Among 11 crystals of space group Cm, we look for a band gap of 0.606 eV, within 0.100 eV. One candidate at a time, WC calculations in Quantum ESPRESSO 7.5 give the band gap. We relax the crystal structures with PBE before these calculations. The known mean atomic mass of every candidate appears in the following table.

```
candidate    mean atomic mass (u)
Al2GaInO6                    33.5
GeSnSe2                      87.3
GeSnS2                       63.9
In4SbAsP2                    89.7
CuAu2TeS3I                  101.0
KNaPt4Se3S3                  98.0
SnPbTeS                     121.4
LuScAlGaO6                   41.3
GaInSb2                     107.0
ZrHf2SiO8                    50.4
NaLaZr2O6                    44.0
```

Earlier results for crystals of space group Cm show that those with a higher mean atomic mass mostly have a smaller band gap. We use this to guide the choice.

We start with NaLaZr2O6, which gives 3.424 eV.

This is too high, so we move to a crystal with a higher mean atomic mass: CuAu2TeS3I, with 101.0 u. It gives 0.549 eV.

That makes this crystal the one we want, and we stop here.